The task is to find which of 9 crystals that contain titanium has a Debye temperature of 532.2 K, within 20.0 K. The Debye temperature is calculated with SevenNet-0 in SevenNet, one candidate at a time.

The table below gives the mean atomic mass of each candidate, which is known beforehand.

\begin{tabular}{lr}
\hline
candidate & mean atomic mass (u) \\
\hline
LaTiSO2 (P4/mmm) & 50 \\
TiC (zinc blende) & 30 \\
MgTiO3 (R-3) & 24 \\
TiSiO4 (Cmmm) & 23 \\
TiTaNbCo9 (Amm2) & 71 \\
TiNbO4 (P2\_1) & 34 \\
Ti4CrN5 (Immm) & 31 \\
TiPt3 (Cu3Au type) & 158 \\
SrTi2PbO6 (I4mm) & 49 \\
\hline
\end{tabular}

Among crystals that contain titanium, a higher mean atomic mass has mostly gone together with a lower Debye temperature in earlier results, and the search makes use of this.

1. The first candidate is Ti4CrN5, whose Debye temperature comes out as 703.1 K.
2. Since the value is too high, the next candidate is TiTaNbCo9, with a higher mean atomic mass of 71 u. Its result is 358.2 K.
3. By a linear estimate the target should lie at a mean atomic mass of about 51 u. No remaining candidate is closer than LaTiSO2, at 50 u, and its result is 423.4 K.
4. Too low. Following the rule of thumb, we choose TiNbO4, whose mean atomic mass of 34 u is lower, and find 456.8 K.

The search therefore finishes without finding the crystal it was meant to find. From the values obtained and the rule behind the choice of candidates, one expects that crystal to have a mean atomic mass in the range from 31 u to 34 u. The candidates still untried all lie outside this range. The closest value seen so far is 456.8 K, obtained for TiNbO4.